Picking a crystal from films that contain phosphorus by its minimum direct gap

Which of 13 films that contain phosphorus has a minimum direct gap of 1.639 eV, within 0.040 eV? We calculate the minimum direct gap one candidate at a time with PBE in SIESTA. The table below lists the mean nearest-neighbour distance for each candidate, taken from earlier calculations.

```
candidate,crystal structure,film,mean nearest-neighbour distance (Å)
Ga3Sb2P(110),–,"13 Å, P at the surface",2.569
In3SbP2(11-20),P3m1,8.7 Å,2.629
Al2B2PN3(010),Cm,6.7 Å,1.617
InBP2(11-20),P3m1,3.6 Å,2.068
AlP(10-10),wurtzite,6.7 Å,2.331
Ga2SbP(11-20),P3m1,4.1 Å,2.423
ZnSiP2(11-20),R3m,3.8 Å,2.232
InP(110),zinc blende,10.5 Å,2.579
AlGaSbP(11-20),P3m1,6.2 Å,2.454
Ga4SbAsP2(11-20),–,"8 Å, As at the surface",2.439
Cd2PCl(11-20),P3m1,8.6 Å,2.532
In2AsP(11-20),R3m,8.6 Å,2.604
ZnSnSbP(110),–,"9 Å, P at the surface",2.549
```

For films that contain phosphorus, earlier results show that the minimum direct gap is mostly smaller where the mean nearest-neighbour distance is larger. We let this guide the search.

We start with ZnSnSbP(110). Its minimum direct gap comes out as 0.546 eV. That's too low, so next is a crystal with a smaller mean nearest-neighbour distance: InBP2(11-20), at 2.068 Å. It gives 1.022 eV. Because the result is too low, Al2B2PN3(010) is calculated next. Its mean nearest-neighbour distance of 1.617 Å is smaller, and it yields 1.640 eV. This is the crystal we were looking for, so the search ends here.